Finding the thickness of a film with (11-20) faces that gives CdTe (wurtzite) a chosen electron affinity

This search asks which thickness of a film with (11-20) faces gives CdTe (wurtzite) an electron affinity of 3.553 eV, with a tolerance of 0.030 eV. The answer comes from a series of calculations with HSE06@PBE in GPAW. The geometry of each crystal was taken from a previous relaxation, which used PBEsol as its method. Only 4.6, 6.9, 9.2 and 11.5 Å are available as settings for the runs, and any answer must be chosen from among them.

We begin with a first run at 4.6 Å, which gives 3.006 eV. Since the first run sat at the edge of the available settings and its value was too low, all remaining candidates lie on one side. Of these, 9.2 Å comes next, and it gives 3.447 eV. We moved the right way, but the target has not been reached yet. The next run, further on at 11.5 Å, gives 3.540 eV. That result is close enough to the target, 3.553 eV, and the search ends after three runs.